Thickness of a film with (111) faces needed for CaF2 (fluorite) to reach a target minimum direct gap

The task was to find the thickness of a film with (111) faces at which the minimum direct gap of CaF2 (fluorite) reached 6.99 eV, within 0.01 eV. This was determined with PBEsol calculations in GPAW 26.7.0. No runs could be made outside the settings 6.3, 9.4, 12.5 and 15.7 Å.

At 15.7 Å, the initial run yielded 7.06 eV.

The search started from an end setting, where the value was found to be too high. This left settings on one side only. 9.4 Å followed and yielded 6.99 eV.

The result met the target of 6.99 eV within the tolerance, so no further runs were made.